The question here is which of 8 crystals that contain gallium has an effective electron mass of 0.11 mₑ, within 0.01 mₑ. I calculated the effective electron mass for one candidate at a time with r2SCAN+D3(BJ) in GPAW 26.7.0. The minimum direct gap of each candidate is known from earlier calculations and is listed in the following table.

| candidate | minimum direct gap (eV) |
|---|---|
| Al2GaSbAs2 (I-4m2) | 1.5 |
| Ga4TeSe3 (P3m1) | 1.0 |
| AlGaO3 (R3m) | 2.5 |
| Ga3In3Te2Se4 (Cm) | 0.9 |
| GaInS2 (P6_3mc) | 1.5 |
| Ga4TeSe2S (P3m1) | 0.9 |
| GaIn3Te4 (P3m1) | 0.6 |
| AlGaSeS (P3m1) | 2.2 |

The choice was guided by earlier results for crystals that contain gallium, in which a larger minimum direct gap mostly came with a larger effective electron mass. I began with GaInS2, which gave 0.20 mₑ. This is too high, so I turned to a crystal with a smaller minimum direct gap: Ga4TeSe3, whose minimum direct gap is 1.0 eV. It gave 0.15 mₑ. I estimated the required minimum direct gap at about 0.6 eV with a straight line through the last two points. GaIn3Te4, at 0.6 eV, was the closest match left and gave 0.11 mₑ. That places the crystal within the tolerance, and the search among the candidates ended there.